Target: an effective hole mass of 0.737 mₑ ± 0.050 mₑ. Candidates: 13 crystals of three elements. Method: PBE, PySCF, one candidate per run. Geometries were taken from a prior relaxation with PBE+D3(BJ). Values of band gap from earlier calculations are given for all candidates in the table below.

```
candidate  structure  band gap (eV)
WMoO4          P-6m2           0.41
TaAsCl8           P2           2.31
WMo2S6            Cm           0.85
Mo2Te3Se        P3m1           0.45
PtSnS4          P2/m           0.67
Au2WS4         P-42m           0.73
TaBiCl8           P2           2.29
W2TeS3        Pmc2_1           0.74
Hf3SeS5         P31m           0.85
ZrHfI8            P2           1.76
WSeS          P6_3mc           0.82
TaSbCl8           P2           2.05
WSeS           P-6m2           0.55
```

Earlier results for crystals of three elements show that those with a larger band gap mostly have a larger effective hole mass. This guides the choice of candidates.

1. WSeS (P6_3mc) is calculated first, giving an effective hole mass of 0.685 mₑ.
2. The result falls short of the target. The next candidate therefore has a larger band gap: WMo2S6 (0.85 eV), which gives 0.741 mₑ.

This crystal is therefore the one sought, and no further candidates are examined.